Which of 13 crystals of two elements has a mean nearest-neighbour distance of 2.38 Å, within 0.04 Å? We calculate the mean nearest-neighbour distance for one candidate at a time with PBEsol in the unnamed code.

The following table gives the mean atomic mass of the candidates, known before the search.

```
candidate   structure  mean atomic mass (u)
Ca3Pb      Cu3Au type                  81.9
TiGe3          I4/mmm                  66.4
Fe2Ni5           R-3m                  57.9
Cu3Pt      Cu3Au type                  96.4
Zn4Ni          I4/mmm                  64.0
GaCo        CsCl type                  64.3
BaO2         I4_1/amd                  56.4
SiSn4            R-3m                 100.6
ZrBi         P6_3/mmc                 150.1
ReGe2            C2/m                 110.5
AlIr7          I4/mmm                 171.6
Si4C               C2                  24.9
TaB2         P6_3/mmc                  67.5
```

Earlier results for crystals of two elements show that those with a higher mean atomic mass mostly have a larger mean nearest-neighbour distance. This guides the choice of the next candidate.

The first candidate is TiGe3, with a mean nearest-neighbour distance of 2.69 Å. To bring the result down toward the target, we choose a lower mean atomic mass: Si4C with 24.9 u, giving 2.04 Å. A straight line through the last two results puts the target at a mean atomic mass of about 46.6 u. Of the remaining candidates, BaO2 comes nearest (56.4 u) and gives 2.33 Å. From a straight line through the two latest points, the target lies at a mean atomic mass of about 61.8 u. Among the rest, Zn4Ni with 64.0 u is closest. It returns 2.39 Å. That identifies the crystal in question, which ends the search after four runs.